Using PBE in CP2K, the maximum atomic spin moment is calculated for candidates from a set of 13 crystals that contain magnesium, one after another, until one reaches 1.41 μB within 0.20 μB. All structures had first been relaxed using PBEsol, and these calculations start from the relaxed geometries. Earlier calculations give the density of states near the Fermi level of each candidate, as listed in the following table.

\begin{tabular}{lrr}
\hline
candidate & structure & DOS within 0.2 eV of the Fermi level (states/eV per atom) \\
\hline
MgVPBr & Pmm2 & 0.62 \\
Mg4OsN4 & P-43m & 0.51 \\
Mg3Cu2O5 & R-3m & 0.72 \\
Mg4MnO5 & I4/mmm & 0.04 \\
MgCo & WC type & 1.20 \\
MgMnBi & half-Heusler & 0.67 \\
Mg4ReN4 & P-43m & 0.44 \\
Mg2MnZnO4 & P4mm & 0.06 \\
MgCrSi & C2 & 0.56 \\
MgFeO2 & R-3m & 0.42 \\
MgFePb2O4 & Pmmm & 0.24 \\
Mg2VFeO6 & P4/mmm & 0.27 \\
BaMgIrO4 & I4mm & 0.47 \\
\hline
\end{tabular}

Earlier results for crystals that contain magnesium show that those with a higher density of states near the Fermi level mostly have a smaller maximum atomic spin moment. This guides the choice of candidates. The first candidate is Mg3Cu2O5, whose maximum atomic spin moment comes out as 0.65 μB. This is too low, so the next candidate should have a lower density of states near the Fermi level: MgCrSi, with 0.56 states/eV per atom. It gives 0.73 μB. Because the last result is too low, the search moves to a crystal with a lower density of states near the Fermi level, namely MgFeO2 (0.42 states/eV per atom). The result is 3.66 μB. Drawing a straight line through the two most recent results points to a density of states near the Fermi level near 0.53 states/eV per atom. Among the crystals left, Mg4OsN4, at 0.51 states/eV per atom, is nearest, and its result is 1.11 μB. A straight line through the last two results places the target at a density of states near the Fermi level of about 0.50 states/eV per atom. Of the remaining candidates, BaMgIrO4 comes nearest, with 0.47 states/eV per atom, and it gives 0.59 μB. The calculation for BaMgIrO4 does not follow the expected trend and takes the result further from the target. This indicates that more than the density of states near the Fermi level is involved, and the search carries on. Since the result is below the target, a crystal with a lower density of states near the Fermi level is chosen next. This is Mg4ReN4, whose density of states near the Fermi level is 0.44 states/eV per atom, and its result is 1.54 μB. With 1.54 μB, Mg4ReN4 meets the target of 1.41 μB, after six runs in all.